We sought the biaxial strain in the (001) plane at which the mean nearest-neighbour distance of CoSe (NiAs type) reaches 2.5016 Å, within 0.0020 Å. The mean nearest-neighbour distance was calculated with MACE-MPA-0 in MACE 0.3.16. Only -2, -1, 0, +1 and +2 % are available as settings for the runs.

We started at -1 %. This gives 2.4656 Å.

The current result is too low. Because stretching a crystal usually moves its atoms apart, the search moved to +1 %, which gave 2.4899 Å.

A straight line through the last two runs reaches the target at about +2.0 %. The nearest available setting is +2 %, which gives 2.5029 Å.

This is within the tolerance, and the search ends.

All runs described above are collected in the following table, in order.

| strain (%) | mean nearest-neighbour distance (Å) |
|---|---|
| -1 | 2.4656 |
| 1 | 2.4899 |
| 2 | 2.5029 |